We look for a crystal among 9 crystals of three elements whose minimum direct gap is 0.68 eV, within 0.05 eV. The minimum direct gap is calculated with r2SCAN+D3(BJ), using VASP, for one candidate after the other. For the structure relaxation, r2SCAN was used, which is not the method behind the values shown here.

For every candidate, the mean atomic mass is already known. It is given in the following table.

```
candidate        mean atomic mass (u)
GaAl3As4 (R3m)                     56
Mg2GeO4 (P-3m1)                    26
Zn5PbSe6 (P3m1)                    84
Cd2SnO4 (Imma)                     58
CdHgS2 (Pca2_1)                    94
Cu2SiSe3 (Cc)                      65
MgZn4O5 (R-3m)                     37
NaBiS2 (Fdd2)                      74
AlIn2P3 (Cc)                       58
```

The choice of candidate is guided by earlier results for crystals of three elements, in which a higher mean atomic mass mostly came with a smaller minimum direct gap. The search starts with Zn5PbSe6, which gives 1.34 eV. Too high. The next choice is CdHgS2, with a higher mean atomic mass of 94 u, and it yields 0.68 eV. With a result this close to 0.68 eV, this crystal is the answer, found after two runs.